## Crystals of four elements: selection by effective electron mass

Which of 9 crystals of four elements has an effective electron mass of 0.866 mₑ within 0.030 mₑ? Candidates calculated in turn with PBE using SIESTA.

Candidates with their minimum direct gap, as calculated before:

\begin{tabular}{lrr}
\hline
candidate & structure & minimum direct gap (eV) \\
\hline
CsY2AsC & P4mm & 0.41 \\
Cs3Na3Br2O2 & Fmmm & 0.96 \\
Mg2Pb2Te3Se & Fmm2 & 1.38 \\
Mg2Zn2Te3Se & Fmm2 & 1.53 \\
ZrSi4GeN8 & R3m & 1.24 \\
Sr2MgWO6 & I4/m & 2.95 \\
ZrHf2Pb3O9 & Cmm2 & 2.50 \\
Zn2Hg2SeS3 & R3m & 0.41 \\
Y2ScAlO6 & P4/mmm & 2.44 \\
\hline
\end{tabular}

Among crystals of four elements, those with a larger minimum direct gap have mostly had a larger effective electron mass in earlier results, so the search uses minimum direct gap as a guide.

First candidate: Mg2Zn2Te3Se. Effective electron mass: 0.127 mₑ. To bring the result up, ZrHf2Pb3O9 is calculated next, with a larger minimum direct gap of 2.50 eV. It gives 0.333 mₑ. Below target, so larger minimum direct gap next: Sr2MgWO6, minimum direct gap 2.95 eV, gives 1.234 mₑ. End of search, no crystal found. Bounds on minimum direct gap implied by the results and the guiding rule: 2.50 eV to 2.95 eV. No untried candidate lies inside these bounds. Closest: Sr2MgWO6 (1.234 mₑ).